## Screening crystals of two elements for a target mean nearest-neighbour distance

To find a crystal among 15 crystals of two elements whose mean nearest-neighbour distance equals 2.6423 Å within 0.0200 Å, we calculated the mean nearest-neighbour distance candidate by candidate using PBEsol in VASP. The known values of the mean atomic mass for the candidates are collected in the following table.

| candidate | structure | mean atomic mass (u) |
|---|---|---|
| W2Mo | I4/mmm | 154.5 |
| FeNi2 | Pmmm | 57.7 |
| FeCo5 | P-62m | 58.4 |
| IrRu3 | R-3m | 123.9 |
| Au2Se3 | Fdd2 | 126.2 |
| Al3S4 | Fd-3m | 29.9 |
| WGe | Pmma | 128.2 |
| W3Mo2 | Fmmm | 148.7 |
| Cu3Pt2 | P-3m1 | 116.2 |
| SrPd | Cmcm | 97.0 |
| InSb | Immm | 118.3 |
| NiMo2 | fluorite | 83.5 |
| MoSn | P6_3mc | 107.3 |
| NbN | WC type | 53.5 |
| MnCo | Pmmn | 56.9 |

Earlier results for crystals of two elements show that those with a higher mean atomic mass mostly also have a larger mean nearest-neighbour distance, and this trend guided the choice among the candidates.

The first candidate, W2Mo, gives a mean nearest-neighbour distance of 2.7257 Å.

The value exceeds the target, and we therefore selected W3Mo2, whose mean atomic mass of 148.7 u is lower. Its calculation gives 2.7183 Å.

This is above the target, so we turned to a crystal with a lower mean atomic mass, namely WGe (128.2 u), which gives 2.6773 Å.

A straight line through the last two results puts the target at a mean atomic mass of about 110.7 u. Of those left, MoSn comes nearest (107.3 u), and it gives 2.6315 Å.

This crystal is therefore the one sought, and the search ended after four runs.